# Finding the biaxial strain in the (0001) plane that gives Co4SiGe3 (R3) a set density

For Co4SiGe3 (R3), the biaxial strain in the (0001) plane that gives a density of 8.291 g/cm³, within 0.020 g/cm³, is sought with PBE calculations in VASP 6.6.1. The search is limited to runs at 0, +1, +2 and +3 %.

The first run, at +2 %, gives 8.072 g/cm³. The current value is too low. As stretching a crystal usually lowers its density, the search steps to +1 % and obtains 8.184 g/cm³. On a straight line through the last two points, the target lies at about 0.0 %. A run at the nearest setting, 0 %, gives 8.297 g/cm³. This is within tolerance of the target, 8.291 g/cm³, and the search ends after three runs.

Run log, in the order the calculations were made:

```
strain (%)  density (g/cm³)
2                     8.072
1                     8.184
0                     8.297
```